For Pt6Si2Ge (P31m), we look for the pressure that gives a lattice parameter c of 3.530 Å within 0.006 Å. Each run is a calculation with PET-MAD-S 1.6 in UPET 0.3.1. Runs are available at 0, 2, 4, 6 and 8 GPa and at no other settings.

The first run, at 0 GPa, gives 3.633 Å. The value obtained so far is too high. Since pressure usually shortens the lattice parameters, the next run uses 2 GPa, which gives 3.603 Å. From the last two runs, a linear estimate gives about 6.9 GPa. The next run is made at 6 GPa, the setting closest to it, with the result 3.542 Å. The last step went in the right direction but not far enough, so the next run is made further on, at 8 GPa. It gives 3.510 Å. Since 6 GPa and 8 GPa are neighbouring settings whose results bracket the target of 3.530 Å, and neither result is within the tolerance, no available setting satisfies the condition. The nearest result is 3.542 Å, obtained with 6 GPa. By linear interpolation the target corresponds to about 6.8 GPa.